# The effective hole mass of crystals of space group I-4m2: looking for a match

Here, 11 crystals of space group I-4m2 are candidates for an effective hole mass of 0.6 mₑ, with a tolerance of 0.1 mₑ. Their effective hole masses are calculated singly with LAK, run in VASP 6.6.1, until one fits. Before these calculations, the structures were relaxed with a different method, PBE. Earlier calculations provide the minimum direct gap of each candidate, as listed below.

| candidate | minimum direct gap (eV) |
|---|---|
| HfSi2GeO8 | 2.12 |
| HfSi2SnO8 | 3.64 |
| YSc2InN4 | 1.40 |
| Al2Ga3N5 | 3.16 |
| Al5Sb3As2 | 1.64 |
| La3Ti2N3O4 | 1.64 |
| Al2Ga3As5 | 1.64 |
| Al2Ga3Sb5 | 0.85 |
| Al2Ga3P5 | 2.27 |
| La3Ge2N3O4 | 1.59 |
| In3AsP2 | 1.04 |

The choice of candidates is guided by a trend seen in earlier results for crystals of space group I-4m2, in which a larger minimum direct gap is mostly accompanied by a larger effective hole mass.

Beginning with Al5Sb3As2, the effective hole mass is found to be 0.2 mₑ. The result falls short of the target, and the search turns to a larger minimum direct gap. The choice is Al2Ga3P5, at 2.27 eV, which yields 0.3 mₑ. The last result lies below the target, which points to a crystal with a larger minimum direct gap. Al2Ga3N5, at 3.16 eV, produces 0.6 mₑ. With this value close to 0.6 mₑ, the search has found its crystal after three runs.